For ZrNbN2 (P-6m2), we look for the thickness of a film with (11-20) faces at which the mean nearest-neighbour distance equals 2.113 Å to within 0.005 Å. Each run uses PBEsol in the unnamed code. Runs are possible only at 4.6, 6.1, 7.6 and 9.1 Å, so the answer is limited to these settings.

A first run at 9.1 Å yields 2.133 Å. Run one was made at the edge of the available settings. Its value was too high, which leaves settings on one side only. Setting 6.1 Å comes next and gives 2.090 Å. Since the target falls between the values at 6.1 Å and 9.1 Å, the next run is at 7.6 Å. The result is 2.116 Å. That meets the target of 2.113 Å within the tolerance. The search ends after three runs.